Band gap of SnS2 (P6_3mc) as a function of biaxial strain in the (0001) plane

The task is to find the biaxial strain in the (0001) plane at which SnS2 (P6_3mc) has a band gap of 1.002 eV, within 0.010 eV. The runs use rev-vdW-DF2 in VASP 6.6.1. The calculations can be done at -1, 0, +1 and +2 % and at no other setting.

Start at +2 %. Result: 0.800 eV. A value that is too low at an end setting leaves one direction open. The search takes that direction. +1 % gives 0.904 eV. From the last two runs, a straight line puts the target at about +0.1 %. At 0 % the value is 1.006 eV. At 0 %, 1.006 eV. The target of 1.002 eV is reached.